Candidates from a set of 9 crystals that contain selenium are calculated in turn, with LDA+SOC in GPAW, until one has a minimum direct gap within 0.05 eV of 0.35 eV. Prior to the calculations, each structure was relaxed using r2SCAN+D3(BJ).

Listed below is the mean atomic mass, already available, for each candidate.

| candidate | mean atomic mass (u) |
|---|---|
| ZrSe3 (P2_1/m) | 82.03 |
| Mo2SeS3 (Pm) | 61.18 |
| SeO2 (Aea2) | 36.99 |
| GaInSe2 (P-6m2) | 85.62 |
| HfPtSe2S2 (Pm) | 99.27 |
| GaSe (P6_3/mmc) | 74.35 |
| GaSe (R3m) | 74.35 |
| Ga2SeS (P6_3mc) | 62.62 |
| AlSe (R3m) | 52.98 |

Earlier results for crystals that contain selenium show that those with a higher mean atomic mass mostly have a smaller minimum direct gap. This guides the choice.

Ga2SeS is calculated first and gives a minimum direct gap of 1.09 eV. Since the value is too high, the search moves to a higher mean atomic mass. GaInSe2, with 85.62 u, gives 0.35 eV. The search is complete. This crystal is the one that was looked for.